The electron mean free path at 300 K of 9 crystals of three elements is computed candidate by candidate at the PBEsol level in the unnamed code until a value of 4.7 nm within 0.2 nm is obtained.

Earlier calculations provide the Fermi velocity of every candidate, and these values are collected below.

```
candidate         mean Fermi velocity (×10⁵ m/s)
AgRhIr2 (P3m1)                               4.6
NbMoN (P3m1)                                 5.5
Ti2NiW (P4/mmm)                              3.3
PtRhRu2 (P4mm)                               4.9
NbVMo2 (P4/mmm)                              6.8
Mo2AlC (P-6m2)                               3.6
TiAl2Rh (P4/mmm)                             3.8
NbCo2Mo (Cmmm)                               4.1
InAu2Sb (P-6m2)                              9.6
```

For crystals of three elements, it is known from earlier results that the electron mean free path at 300 K is mostly longer where the Fermi velocity is higher. This relation is applied when candidates are chosen. A value of 4.0 nm is obtained for Ti2NiW, the first candidate. As the result is too low, TiAl2Rh is calculated next, its Fermi velocity of 3.8 ×10⁵ m/s being higher. It yields 5.4 nm. The target is estimated at a Fermi velocity of about 3.5 ×10⁵ m/s by a straight line through the last two points, and Mo2AlC, with 3.6 ×10⁵ m/s, is the closest remaining choice. It gives 4.7 nm. With this value, the target of 4.7 nm is reached, and this crystal was taken as the answer after three runs.